For 13 crystals that contain silicon, the minimum direct gap is not yet known. The crystal that reaches 6.291 eV, within 0.200 eV, is located by calculating the candidates successively with r2SCANh in VASP. These calculations start from structures that had been relaxed with HSE06.

As a guide, the table below gives the mean atomic mass, which is known for every candidate:

```
candidate  structure  mean atomic mass (u)
BaSiF6          R-3m                    35
Sr3SiO          Imma                    61
ZrSiO4         F-43m                    31
HfSiO4         F-43m                    45
SiGe          P6_3mc                    50
Ru4Si3Ge          R3                    70
SiSn          P6_3mc                    73
Si2Bi2O7       Fd-3m                    53
TiSiO4         F-43m                    23
ZnAg2SiS4        I-4                    55
SiC           P6_3mc                    20
Cu2HgSiS4      I-42m                    61
Si3Sn3N8          Pm                    39
```

The choice follows a trend seen in earlier results for crystals that contain silicon, in which a higher mean atomic mass mostly goes with a smaller minimum direct gap.

Cu2HgSiS4 is calculated first and gives 1.403 eV. Since the value is too low, ZrSiO4 is calculated next, its mean atomic mass (31 u) being lower. The result is 6.236 eV. Since this result is within the tolerance, the crystal in question is the one looked for.